Search over uniaxial strain along z for a target pressure of WC (P-6m2)

Target: a pressure of -7.1 GPa (tolerance 0.8 GPa) for WC (P-6m2), to be reached by adjusting the uniaxial strain along z. Method LDA, code unnamed. No settings other than -3, -2.5, -2, -1.5, -1, -0.5, +0.5, +1, +1.5, +2, +2.5 and +3 % can be run.

At +2.5 %, the result is -10.8 GPa. Because stretching a crystal lowers the pressure in it, a value that is too low calls for a move toward +1 %. That run gives -4.5 GPa. The last two results, joined by a straight line, reach the target at about +1.62 %. At +1.5 %, the nearest available setting, the result is -6.7 GPa. This matches the target within tolerance. Three runs in total.